## Finding the biaxial strain in the (11-20) plane that gives Zn2TeSe (P3m1) its target maximum zone-centre phonon frequency without LO shift

The question for Zn2TeSe (P3m1) is at which biaxial strain in the (11-20) plane its maximum zone-centre phonon frequency without LO shift reaches 190 cm⁻¹, within 1 cm⁻¹. We are answering it with PBE calculations in GPAW. Runs are only possible at -0.75, 0, +0.75 and +1.5 %.

We started at -0.75 % and got 205 cm⁻¹.

A value that is too high from the very end of the range narrows things down to one side. Our next run therefore used 0 %, and it returned 200 cm⁻¹.

Drawing a straight line through the last two results puts the target near +1.50 %. We ran the closest available setting, +1.5 %, and got 190 cm⁻¹.

This meets the target of 190 cm⁻¹ within the tolerance, and the search is finished.